**Finding the strain along [110] under uniaxial stress that gives BaSr2Sn3O9 (P4/mmm) a chosen volume per atom**

At what strain along [110] under uniaxial stress does the volume per atom of BaSr2Sn3O9 (P4/mmm) come to 13.79 Å³, within 0.01 Å³? To answer this, we carried out rigid-ion Morse calculations with LAMMPS 22 Jul 2025. Only the settings 0, +0.8, +1.6 and +2.4 % are accessible in these calculations.

A first run at +0.8 % gives 13.71 Å³. At this point the value is too low. It is known that stretching a crystal usually gives it more volume. Following this, we chose +1.6 %, which gives 13.77 Å³. The last step helped but was not large enough. A run further on, at +2.4 %, gives 13.82 Å³. No available setting meets the tolerance. The results for +1.6 % and +2.4 %, which are neighbours, bracket the target of 13.79 Å³, and of the two, +1.6 % comes closest with 13.77 Å³. Linear interpolation puts the target at about +1.92 %.